Among 12 crystals that contain aluminium, I looked for one with a density of 3.29 g/cm³ to within 0.08 g/cm³, running SCAN in GPAW on one candidate after the other. Every candidate has a known mean atomic mass, shown in the following table.

| candidate | structure | mean atomic mass (u) |
|---|---|---|
| Al3InP4 | P-43m | 40.0 |
| AlIn2SbAs2 | P3m1 | 88.0 |
| GaAlSb2 | P-4m2 | 85.1 |
| Li2AlRh | F-43m | 35.9 |
| AlAs | rock salt | 51.0 |
| Al2CuAuSe4 | I-4 | 78.8 |
| AlB3P4 | P-43m | 22.9 |
| Al3Ni2 | P-3m1 | 39.7 |
| AlAs | zinc blende | 51.0 |
| GaAl3N4 | P-43m | 25.8 |
| TiAl4Cu | I4/mmm | 36.6 |
| TiAl3 | Pmmm | 32.2 |

For crystals that contain aluminium, earlier results link a higher mean atomic mass to a higher density in most cases. This is used to pick the next candidate. First up is Al2CuAuSe4. Its density comes out at 5.77 g/cm³. The result is above the target, so I moved to a crystal with a lower mean atomic mass, namely AlB3P4 at 22.9 u. It gives 2.76 g/cm³. Linearly, the last two results point to a mean atomic mass near 32.7 u. The next candidate is TiAl3, whose mean atomic mass of 32.2 u is nearest, and it gives 3.33 g/cm³. That matches the target within the tolerance, so the search stops with this crystal.